To find the pressure at which GaAlAs2 (R3m) has a band gap of 1.11 eV, within 0.01 eV, a series of SCAN calculations was run in GPAW. Structural relaxation was carried out in advance with PBE, and the values were calculated for those structures. Runs can be performed at 0, 0.5, 1 and 1.5 GPa, and at no settings in between.

The first run, at 0 GPa, gives 0.97 eV.

The opening run sat at one end of the available settings, and the value it produced was too low. The remaining candidates all lie on one side, so 1 GPa comes next. Its result is 1.06 eV.

A linear estimate from the last two results places the target near 1.56 GPa, so the next run is at 1.5 GPa, the closest available setting. It yields 1.11 eV.

The value is close enough to the target, and the search ends after three runs.